We look for a crystal among 8 sheets that contain sulfur whose electron affinity is 4.971 eV, within 0.060 eV. The electron affinity is calculated with vdW-DF-cx, using SIESTA, for one candidate after the other. For the structure relaxation, PBE+D3(BJ) was used, which is not the method behind the values shown here.

We start from the band gap of each candidate, which earlier calculations have already provided:

```
candidate                form  band gap (eV)
MoSeS                2 layers            0.9
WMoS4            single layer            1.8
ZrHf3S8              2 layers            1.0
InS        parallel, S over S            1.6
Hf2TiSnS8        single layer            0.6
Ti2Sn3S10        single layer            0.9
MoTeS                2 layers            0.8
HfS2             single layer            1.1
```

For sheets that contain sulfur, a larger band gap has mostly gone together with a smaller electron affinity in earlier results, and this helps us decide which candidate to try.

1. A first calculation for MoSeS gives 3.760 eV.
2. The value falls short of the target, so we go to a smaller band gap. For Hf2TiSnS8 (band gap 0.6 eV), the result is 5.805 eV.
3. The linear estimate from the last two results is a band gap of about 0.7 eV. The closest remaining candidate is MoTeS, with 0.8 eV, and it yields 5.003 eV.

The search ends here, as this crystal matches what we were looking for.